### Looking through crystals of four elements for a wanted effective hole mass

Using PBEsol in VASP, calculate the effective hole mass of 13 crystals of four elements one by one until one comes to 1.299 mₑ within 0.070 mₑ.

From previous calculations, the band gap of each candidate is as follows.

```
candidate    structure  band gap (eV)
InNi2PO6            R3          0.973
Al3AuAs2Se2      P-4m2          0.445
ZnCd5W2N8           P1          1.291
La2ScAlO6           R3          3.942
KInBrCl           P4mm          2.393
Al5GaSb2P4          Cm          0.584
Cs2LiVS4          Fddd          1.573
VGaPb2O6          Pmm2          0.942
YSc3InN5            Cm          0.661
LaSc2S4I        P4/mmm          0.684
Y2Sc2InN5         R-3m          0.486
AlGa2In3P6          Pm          1.106
Al3InAg4Se8         C2          0.708
```

Within crystals of four elements, earlier results suggest that a larger band gap mostly means a larger effective hole mass. Candidates picked with that in mind.

1. Began with Al3InAg4Se8 and got 0.272 mₑ.
2. That is below the target. Moved to a larger band gap with Cs2LiVS4, at 1.573 eV. Result: 2.058 mₑ.
3. The last two results, joined by a straight line, meet the target at a band gap of about 1.205 eV. Of the remaining crystals, ZnCd5W2N8 (1.291 eV) is closest. It gives 1.256 mₑ.

This crystal meets the target of 1.299 mₑ. Search ended after three runs.